**Determination of the biaxial strain in the (0001) plane at which Ag3SbS3 (R3c) attains a specified band gap**

This entry determines, by calculations with LDA in VASP, the biaxial strain in the (0001) plane that brings the band gap of Ag3SbS3 (R3c) to 0.18 eV within 0.01 eV. Calculations are available at the following settings only: -1.2, 0, +1.2 and +2.4 %.

The first calculation, at 0 %, yields 0.21 eV. With the value too high and only one run available, the direction is unknown, and a second run at −1.2 % returns 0.16 eV. Between the adjacent settings −1.2 % and 0 % the result passes through the target of 0.18 eV, but neither value is within the tolerance. The best available is −1.2 %, at 0.16 eV. By linear interpolation the target would be reached at about −0.7 %.